## Screening selenium vacancies for a set defect formation energy

Using rev-vdW-DF2 in VASP, we calculate the defect formation energy of 13 selenium vacancies, one at a time, until we find one at 3.385 eV within 0.090 eV. Earlier calculations provide the maximum shift of a host atom of every candidate, as listed here.

| candidate | crystal structure | defect | max. shift of a host atom (Å) |
|---|---|---|---|
| PtTeSe | P3m1 | Se vacancy, cell of 26 atoms | 0.2 |
| Bi3TeSe2 | P3m1 | Se vacancy (site 3 of 4), cell of 35 atoms | 0.2 |
| HfSnSe4 | P-3m1 | Se vacancy (next to 3 Sn), cell of 23 atoms | 0.6 |
| WMoTe2Se2 | P3m1 | Se vacancy (site 3 of 4), cell of 35 atoms | 0.1 |
| WMoSe3S | P3m1 | Se vacancy (site 1 of 3), cell of 23 atoms | 0.1 |
| MoTeSe | P-3m1 | Se vacancy, +1.2% biaxial strain in the (0001) plane, cell of 23 atoms | 0.0 |
| Ge2SnTe2Se | P3m1 | Se vacancy, cell of 23 atoms | 0.2 |
| Mo2TeSe3 | P3m1 | Se vacancy (site 1 of 3), cell of 23 atoms | 0.0 |
| Ta2PdSe6 | C2/m | Se vacancy (site 3 of 3), cell of 26 atoms | 0.1 |
| Mo2Sn2Se7S | P3m1 | Se vacancy (site 2 of 7), cell of 35 atoms | 1.6 |
| GeSnSe2S2 | C2/m | Se vacancy, cell of 35 atoms | 0.4 |
| WMo2Se2S4 | P3m1 | Se vacancy (next to 3 Mo), cell of 35 atoms | 0.1 |
| In2TeSe | P3m1 | Se vacancy (site 2 of 2), cell of 31 atoms | 0.2 |

Earlier results for selenium vacancies show that those with a larger maximum shift of a host atom mostly have a lower defect formation energy. We use this to guide the choice among the candidates.

The search opens with the Se vacancy in GeSnSe2S2, whose calculated defect formation energy is 0.993 eV. The value lies below the target, so we turn to the Se vacancy in MoTeSe, whose maximum shift of a host atom of 0.0 Å is smaller. It comes out at 3.390 eV. This is the crystal that meets the target, found after two runs.